Which of 12 crystals with the wurtzite structure has a minimum optical phonon frequency of 104.7 cm⁻¹, within 4.0 cm⁻¹? The minimum optical phonon frequency is calculated for one candidate at a time with PBE in the unnamed code. The candidates, with their known mean atomic mass:

\begin{tabular}{lr}
\hline
candidate & mean atomic mass (u) \\
\hline
CdS & 72.23 \\
AlP & 28.98 \\
InAs & 94.87 \\
ZnSe & 72.18 \\
CdSe & 95.69 \\
AlAs & 50.95 \\
CdO & 64.20 \\
CuCl & 49.50 \\
GaN & 41.87 \\
InP & 72.90 \\
CdTe & 120.00 \\
GeC & 42.32 \\
\hline
\end{tabular}

In earlier results for crystals with the wurtzite structure, those with a higher mean atomic mass mostly showed a lower minimum optical phonon frequency. Candidates are chosen with this in mind.

CdSe is taken first and gives 34.5 cm⁻¹. Too low, so the search turns to a lower mean atomic mass, choosing AlAs (50.95 u), which gives 70.9 cm⁻¹. To raise the result, AlP, with a lower mean atomic mass of 28.98 u, is calculated next: 105.1 cm⁻¹. The search ends here, as this crystal fulfils the requirement.